**Locating a desired longitudinal speed of sound among crystals of two elements**

Here the aim was a longitudinal speed of sound of 4.29 km/s, within 0.20 km/s, among 10 crystals of two elements. Each candidate was calculated in turn at the BLYP level in VASP 6.6.1. As a starting point, the following table gives the volume per atom of each candidate from earlier calculations.

```
candidate    structure  volume per atom (Å³)
YSe        zinc blende                34.200
MoB2            P6/mmm                 9.143
YB6              Pm-3m                10.002
WB2             P6/mmm                 9.226
BP            wurtzite                12.124
AlSb          wurtzite                31.739
InP           wurtzite                28.017
LaB6             Pm-3m                10.482
YSe          rock salt                25.330
TiAl            P4/mmm                16.700
```

Among crystals of two elements, a larger volume per atom has mostly gone with a lower longitudinal speed of sound in earlier results. The search was guided by this relation.

With YB6 as the first candidate, the longitudinal speed of sound is 8.58 km/s.

Next, YSe (rock salt) was chosen for its larger volume per atom of 25.330 Å³, since the previous value was too high. It yields 4.38 km/s.

No other candidates were needed, because this crystal meets the target of 4.29 km/s within the tolerance.